## Matching a set density among crystals of space group I-4m2 that contain carbon

The task is to find, among 12 crystals of space group I-4m2 that contain carbon, one whose density is 5.0 g/cm³ within 0.3 g/cm³. Calculations use PET-OMat-S in UPET, one crystal at a time.

Already available for all candidates is the mean atomic mass:

```json
[
  {"candidate": "GeC", "mean atomic mass (u)": 42.3},
  {"candidate": "Sc2H2C", "mean atomic mass (u)": 20.8},
  {"candidate": "Si6SnC7", "mean atomic mass (u)": 26.5},
  {"candidate": "TiMoC", "mean atomic mass (u)": 51.9},
  {"candidate": "NbWCN", "mean atomic mass (u)": 75.7},
  {"candidate": "NbSi2C3", "mean atomic mass (u)": 30.9},
  {"candidate": "Si2SnC3", "mean atomic mass (u)": 35.2},
  {"candidate": "Ti4CS", "mean atomic mass (u)": 39.3},
  {"candidate": "Si4GeC5", "mean atomic mass (u)": 24.5},
  {"candidate": "Si2PbC3", "mean atomic mass (u)": 49.9},
  {"candidate": "Hf4C2N", "mean atomic mass (u)": 107.4},
  {"candidate": "Si2GeC3", "mean atomic mass (u)": 27.5}
]
```

Among crystals of space group I-4m2 that contain carbon, a higher mean atomic mass has mostly gone with a higher density in earlier results, and the choice follows this. First: Si2GeC3, with a density of 4.1 g/cm³. The result falls short, so the search moves to a higher mean atomic mass: Si2SnC3 (35.2 u) yields 4.8 g/cm³. This crystal is the one looked for, found after two runs.